**Finding a set product of resistivity and mean free path among elemental crystals**

Among 10 elemental crystals, which one has a product of resistivity and mean free path of 7.908 ×10⁻¹⁶ Ω m², within 0.200 ×10⁻¹⁶ Ω m²? rev-vdW-DF2 calculations in VASP 6.6.1 are run for one candidate at a time.

Fermi velocity for each candidate, from earlier calculations:

| candidate | structure | mean Fermi velocity (×10⁵ m/s) |
|---|---|---|
| Ti | fcc | 3.50 |
| Ir | fcc | 7.68 |
| Ag | fcc | 14.11 |
| Pt | fcc | 4.12 |
| Ni | fcc | 2.80 |
| W | bcc | 8.25 |
| Nb | bcc | 5.52 |
| Li | bcc | 8.37 |
| Mo | bcc | 7.95 |
| Hf | fcc | 4.74 |

The choice follows a trend seen in earlier results for elemental crystals. There, a higher Fermi velocity mostly means a larger product of resistivity and mean free path. Hf is calculated first. It gives 5.948 ×10⁻¹⁶ Ω m². Too low. Next is a crystal with a higher Fermi velocity, Ir at 7.68 ×10⁵ m/s. Result: 3.717 ×10⁻¹⁶ Ω m². Ir goes against the rule of thumb. Its result is further from the target. The Fermi velocity alone does not decide. The search continues. To bring the value up, we move to Li, which has a higher Fermi velocity (8.37 ×10⁵ m/s). Its result is 9.483 ×10⁻¹⁶ Ω m². A straight line through the last two results puts the target at a Fermi velocity of about 8.18 ×10⁵ m/s. Of the candidates left, W comes nearest, with 8.25 ×10⁵ m/s. It gives 7.954 ×10⁻¹⁶ Ω m². That matches 7.908 ×10⁻¹⁶ Ω m². Search done after four runs.